This record covers a search among 9 crystals with the rock-salt structure for a maximum zone-centre phonon frequency without LO shift of 252.37 cm⁻¹ within 20.00 cm⁻¹. The maximum zone-centre phonon frequency without LO shift of each candidate was calculated individually, using HSE06 in the unnamed code. Earlier calculations had given the following values of volume per atom for the candidates.

```
candidate,volume per atom (Å³)
ZnSe,18.948
ZnS,16.366
TaO,10.976
CdO,13.026
ZrO,11.739
ZrN,11.865
PbSe,29.380
TaC,11.006
PbTe,34.607
```

Among crystals with the rock-salt structure, earlier data showed volume per atom and maximum zone-centre phonon frequency without LO shift mostly moving in opposite directions: a larger volume per atom usually meant a lower maximum zone-centre phonon frequency without LO shift. Candidates were picked accordingly.

Run one was done for ZnSe and gave 34.37 cm⁻¹. With the result too low, the search moved to a smaller volume per atom: TaO (10.976 Å³), which gave 238.86 cm⁻¹. This crystal satisfied the criterion, and the search was closed.